Which of these 15 crystals that contain lead reaches a band gap of 1.485 eV, within 0.200 eV? We find out by running HSE06@PBE in GPAW 26.7.0 on one candidate after another. The geometries come from an earlier relaxation with PBEsol.

The mean atomic mass is already known for every candidate, as listed below.

| candidate | structure | mean atomic mass (u) |
|---|---|---|
| HfAl2PbO6 | P4/mmm | 53.6 |
| CdSnPbCl6 | P312 | 72.3 |
| NaPbI3 | cubic perovskite | 122.2 |
| Si5Ge6Pb | C2 | 65.3 |
| Ga2PbO4 | Cc | 58.7 |
| Cd5PbTeSeS4 | Cm | 92.0 |
| CdPbSe2 | P-4m2 | 119.4 |
| SnPbTeSe | R3m | 133.1 |
| ZrHfPb2O6 | I4mm | 78.0 |
| Cs2PbSe3 | C2/m | 118.3 |
| Mg4SiPbO8 | F-43m | 32.9 |
| SrHf2PbO6 | P4/nbm | 74.8 |
| Pb2SeS | Fd-3m | 131.4 |
| Ta2PbO6 | P-31m | 73.9 |
| CdPbSeS | P3m1 | 107.7 |

Earlier results give a guide for crystals that contain lead: when the mean atomic mass is higher, the band gap is mostly smaller. The first candidate is SnPbTeSe, and its band gap comes out as 0.156 eV. The value is too low. Going to a lower mean atomic mass, the next candidate is Cd5PbTeSeS4 at 92.0 u, giving 1.970 eV. Going by a straight line through the last two points, a mean atomic mass of about 103.0 u should hit the target. The nearest candidate left is CdPbSeS (107.7 u), giving 1.556 eV. This is the crystal we were looking for, found after three runs.